The pressure is sought at which the lattice parameter a of Cd4SeS3 (Cm) comes to 15.387 Å, to within 0.030 Å. Runs use PBE with VASP. Calculations are available only at 0, 2, 4 and 6 GPa.

Starting at 6 GPa, the run gives 15.190 Å. The value so far is too low. Since pressure usually shortens the lattice parameters, the next run uses 2 GPa, which gives 15.483 Å. Drawing a straight line through the last two runs puts the target near 3.3 GPa. The closest available setting is 4 GPa, which gives 15.328 Å. No available setting meets the target. The neighbouring settings 2 GPa and 4 GPa bracket 15.387 Å, yet both results fall outside the tolerance. Setting 4 GPa comes closest with 15.328 Å, and linear interpolation places the target near 3.2 GPa.

All runs described above are listed below in the order in which they were made.

\begin{tabular}{lr}
\hline
pressure (GPa) & a (Å) \\
\hline
6 & 15.190 \\
2 & 15.483 \\
4 & 15.328 \\
\hline
\end{tabular}